Biaxial strain in the (100) plane and the minimum direct gap of FeAsS (P2_1/c)

For FeAsS (P2_1/c), we look for the biaxial strain in the (100) plane at which the minimum direct gap equals 0.891 eV within a tolerance of 0.006 eV. The answer is found by running LDA calculations in CP2K 2026.2 at several settings. The crystal structures used here had already been relaxed with PBEsol before these calculations were run. Because runs are possible only at -2, -1, 0, +1 and +2 %, any setting outside this list lies beyond what the data set can address.

At 0 %, the starting point, the calculation yields 0.905 eV.

The result is too high, but one run cannot show which way the setting should change, so the next calculation is done at -1 %. It gives 0.932 eV.

The last change went the wrong way. A run on the other side, at +2 %, returns 0.837 eV.

With the target enclosed by the runs at 0 % and +2 %, the search continues at +1 %, a setting between them, where the result is 0.876 eV.

No available setting gives a result within the tolerance of the target. The two neighbouring settings 0 % and +1 % bracket 0.891 eV, and the closer of them, 0 %, gives 0.905 eV. A straight line between their results would reach the target at about +0.5 %.